For Li5BrCl4 (Immm), the pressure required for a density of 2.596 g/cm³ within 0.030 g/cm³ is located by successive PET-OMAD-S runs in UPET 0.3.1. Calculations are available only at the following settings: 0, 2.5, 5, 7.5 and 10 GPa.

At 7.5 GPa, the initial calculation yields 2.939 g/cm³. The result so far is too high. Given that pressure raises the density, 5 GPa is chosen next and yields 2.811 g/cm³. The linear estimate is 0.8 GPa. The nearest setting, 0 GPa, is calculated next and gives 2.504 g/cm³. Taking the last two results as linear gives about 1.5 GPa for the target. The nearest available setting is 2.5 GPa, with 2.676 g/cm³. No setting meets the tolerance. The target of 2.596 g/cm³ lies between the results for 0 GPa and 2.5 GPa, which are neighbouring settings, but neither result is close enough. The closest is 2.5 GPa, at 2.676 g/cm³. Linear interpolation between the two places the target at about 1.3 GPa.